Searching crystals that contain ruthenium for a target volume per atom

Among 10 crystals that contain ruthenium, one with a volume per atom of 12.3 Å³ (tolerance 0.1 Å³) is sought. Each candidate is calculated in turn with r2SCAN in the unnamed code. The table gives the known mean atomic mass for every candidate.

```
candidate              mean atomic mass (u)
NbRu3Si2 (P4/mmm)                     75.38
NbRu3 (P6_3/mmc)                      99.03
Ti3Al3CoIr2Ru3 (Imm2)                 80.93
Ta3Ru2W (P4/mmm)                     154.80
AlRu (WC type)                        64.03
PdRuGe (half-Heusler)                 93.37
TiTa2Ru3 (P4/mmm)                    118.83
FeCoRuGe (P3m1)                       72.12
Al3Ni2Ru (P4/mmm)                     49.90
Ti2NbRu4Mo (Pmmm)                     86.11
```

Guide: for crystals that contain ruthenium, earlier results show a larger volume per atom mostly where the mean atomic mass is higher. First: FeCoRuGe, giving 12.5 Å³. Too high. Next is AlRu, whose mean atomic mass is lower (64.03 u). Result: 13.8 Å³. AlRu contradicts the rule of thumb, moving away from the target. The mean atomic mass is not all that counts, and the search goes on. To come down, the search turns to a lower mean atomic mass: Al3Ni2Ru (mean atomic mass 49.90 u) yields 12.3 Å³. This crystal is therefore the answer, found after three runs.